This search asks which of 9 crystals that contain selenium has a minimum direct gap of 1.9 eV to within 0.1 eV. Candidates are calculated one by one with LAK, using VASP. The crystal structures were relaxed beforehand with PBEsol. We already know the mean atomic mass of all candidates. It is listed here.

| candidate | mean atomic mass (u) |
|---|---|
| HgAl2Se4 (I-4) | 81 |
| MgZn5Se3S3 (Pm) | 57 |
| MgCdSeS (Pmm2) | 62 |
| Zn4CdSe5 (R3m) | 77 |
| MgZnSe2 (P3m1) | 62 |
| Na2MgSe2 (Ibam) | 46 |
| CdPbSe2 (P-4m2) | 119 |
| ZrTiSe4 (P-4m2) | 76 |
| Mn2TeSe (P-6m2) | 79 |

Among crystals that contain selenium, a higher mean atomic mass has in earlier results mostly gone with a smaller minimum direct gap, and we use this to pick the next candidate. Our first choice is MgZn5Se3S3, with a result of 2.7 eV. Since the value is too high, we move to Zn4CdSe5, which has a higher mean atomic mass (77 u). The result is 1.9 eV. This crystal is the one we were looking for.